Which of 11 crystals of space group P6_3mc has a volume per atom of 21.1 Å³, within 0.6 Å³? The volume per atom is calculated with LDA in SIESTA, one candidate at a time.

Known values of mean atomic mass for the candidates are as follows.

\begin{tabular}{lr}
\hline
candidate & mean atomic mass (u) \\
\hline
CdTe & 120 \\
HgPbSeS & 130 \\
SiC & 20 \\
TiSeS & 53 \\
CdS & 72 \\
Ga4TeSe3 & 80 \\
ZrSiC2 & 36 \\
BiTeF & 119 \\
SnC & 65 \\
MgSe & 52 \\
ZrC & 52 \\
\hline
\end{tabular}

The choice is guided by earlier results for crystals of space group P6_3mc: where the mean atomic mass is higher, the volume per atom is mostly larger too.

Starting with ZrSiC2 gives 13.1 Å³. Below target, so the search moves to a higher mean atomic mass: Ga4TeSe3 at 80 u gives 25.2 Å³. Linear estimate: a mean atomic mass near 65 u. The closest remaining candidate is SnC at 65 u, which yields 15.9 Å³. Drawing a straight line through the last two points suggests a mean atomic mass of roughly 73 u, so CdS (72 u) is next. It gives 24.1 Å³. Outcome: no crystal found. The results and the guiding rule point to a mean atomic mass between 65 u and 72 u for the wanted crystal, with 21.1 Å³ as the aim, yet no untried candidate lies in that interval. Runs made: four runs. Closest result: 24.1 Å³, for CdS.